## Searching crystals that contain lanthanum for a target degree of spin polarisation near the Fermi level

We look for a crystal among 9 crystals that contain lanthanum with a degree of spin polarisation near the Fermi level of 101.86 %. A result within 3.00 % counts. Each candidate is calculated on its own with PBE in CP2K 2026.2.

The table below gives the known mean atomic mass of every candidate.

<table>
<tr><th>candidate</th><th>structure</th><th>mean atomic mass (u)</th></tr>
<tr><td>LaFeO3</td><td>cubic perovskite</td><td>48.6</td></tr>
<tr><td>LaFe3Si2</td><td>P6/mmm</td><td>60.4</td></tr>
<tr><td>LaNi4Cu</td><td>P-6m2</td><td>72.9</td></tr>
<tr><td>KLaCrO4</td><td>I4mm</td><td>42.0</td></tr>
<tr><td>LaCo2As2</td><td>I4/mmm</td><td>81.3</td></tr>
<tr><td>LaMnFe</td><td>Imma</td><td>83.2</td></tr>
<tr><td>LaMn2Si2</td><td>I4/mmm</td><td>61.0</td></tr>
<tr><td>La2NiO4</td><td>I4/mmm</td><td>57.2</td></tr>
<tr><td>LaOs3Pb2</td><td>P6/mmm</td><td>187.3</td></tr>
</table>

The choice was guided by earlier results for crystals that contain lanthanum. In that group, those with a higher mean atomic mass mostly have a lower degree of spin polarisation near the Fermi level.

First we calculate LaMnFe. It gives 27.26 %.

That value is too low. We move to a lower mean atomic mass and take KLaCrO4, whose mean atomic mass is 42.0 u. The result is 100.00 %.

This is within the tolerance of the target. So this is the crystal we were looking for.